Which share of In replaced by Al gives In2O3 (R-3c) the band gap I want

To find the share of In replaced by Al at which the band gap of In2O3 (R-3c) comes to 3.65 eV, give or take 0.20 eV, I did a series of PBEsol runs in VASP. The only settings available for runs are 0, 25, 50, 75 and 100 %.

At 100 % the result is 6.03 eV.
Since the starting setting was already an extreme one and the result was too high, I could only move in one direction. The next run, with 50 %, gives 2.40 eV.
From a linear estimate over the last two runs, the target should be near 67 %. The nearest setting I can use is 75 %: 3.63 eV.
This lies within the tolerance, which ends the search after three runs.